Locating the share of Si replaced by Ge at which Si3Sn (Fmm2) attains a prescribed Debye temperature

Calculations with GFN1-xTB in tblite are used to determine the share of Si replaced by Ge at which Si3Sn (Fmm2) attains a Debye temperature of 219.15 K, to within 5.00 K. The calculations, however, can be carried out only at the settings 0, 33.3, 66.7 and 100 %, and the answer must therefore be sought among these values.

We begin at 66.7 %, where the calculation gives 239.82 K.
The result exceeds the target. With only one run it is not yet known which way the setting should change, so a second run follows at 0 %, and it yields 311.30 K.
A straight line through the last two runs reaches the target at about 86 %. The nearest available setting is 100 %, which gives 219.46 K.
That is close enough to 219.15 K, so no further run is needed.